# Search over the pressure for a target lattice parameter c in CoNiW4 (R-3m)

Calculations with PBEsol (unnamed code) are used to find the pressure that brings the lattice parameter c of CoNiW4 (R-3m) to 17.6956 Å, within 0.0200 Å. Calculations are available only at the following settings: 0, 3, 6 and 9 GPa.

The first run, at 0 GPa, gives 18.1073 Å. The result so far is too high. Given that pressure usually shortens the lattice parameters, 6 GPa is chosen next and yields 17.8302 Å.

The linear estimate is 8.9 GPa. The nearest setting, 9 GPa, is calculated next and gives 17.6884 Å. This meets the target of 17.6956 Å within tolerance, and the search stops.